## Searching crystals that contain lanthanum for a wanted formation energy

Here we ask which of 16 crystals that contain lanthanum comes within 0.10 eV/atom of a formation energy of -2.63 eV/atom. Calculations with MACE-MPA-0 in MACE are run for one candidate after another. Earlier calculations provide the volume per atom of every candidate, as listed here.

| candidate | structure | volume per atom (Å³) |
|---|---|---|
| La2YAlO6 | C2/m | 13.3 |
| LaNbSe4 | C2/c | 27.2 |
| La3AgGeS7 | P6_3 | 23.6 |
| LaPt2Si2 | I4/mmm | 18.4 |
| Na2LaLuO4 | I-4m2 | 14.8 |
| La2LuScO6 | P3m1 | 14.4 |
| LaNiIrAs2 | P4/nmm | 18.4 |
| La3Lu3Ga2O10 | Fmm2 | 14.2 |
| La2LuScO6 | Pm | 16.6 |
| LaMgAlO4 | I4mm | 12.6 |
| La5YTa2O14 | C2/m | 15.0 |
| SrLa3As3S | P-6m2 | 33.7 |
| LaBiTeO2 | I4mm | 21.6 |
| Ba2La2CuO6 | I4/mmm | 17.3 |
| La4Zr2HfO12 | R-3 | 14.0 |
| SrLa4PbO8 | Amm2 | 17.9 |

When choosing among crystals that contain lanthanum, it helps that a larger volume per atom has mostly gone with a higher formation energy in earlier results for such crystals. We let this guide the search.

We begin with Na2LaLuO4, which gives -2.90 eV/atom.

The value lies below the target, so we turn to La2LuScO6 (Pm), whose volume per atom of 16.6 Å³ is larger. It comes out at -3.64 eV/atom.

With La2LuScO6 (Pm) we ended up further from the target, contrary to the rule of thumb. Clearly volume per atom does not decide everything, and we continue. We are too low, which points to a crystal with a larger volume per atom. With 21.6 Å³, LaBiTeO2 fits, and it gives -2.08 eV/atom.

The value lies above the target, so we turn to LaPt2Si2, whose volume per atom of 18.4 Å³ is smaller. It comes out at -1.04 eV/atom.

LaPt2Si2 did not behave as the rule of thumb suggested: its result moved away from the target. So the volume per atom is not the whole story, and we keep searching. We are too high, which points to a crystal with a smaller volume per atom. With 17.3 Å³, Ba2La2CuO6 fits, and it gives -2.63 eV/atom.

That makes this crystal the one we wanted, and the search is done.